For Cs4CdNi3F12 (R-3m), the biaxial strain in the (0001) plane is changed until the volume per atom comes to 17.05 Å³, within 0.04 Å³. Method: PET-OMat-S+D3(BJ). Program: UPET 0.3.1. Runs are available only at 0, +1.2, +2.4 and +3.6 %.

Run 1 at +1.2 % gives 17.29 Å³.
The value is too high, and stretching a crystal usually gives it more volume. So 0 % comes next. It gives 17.02 Å³.
That is close enough to 17.05 Å³. Search done after two runs.
By interpolation between runs, the setting for exactly 17.05 Å³ is about +0.13 %.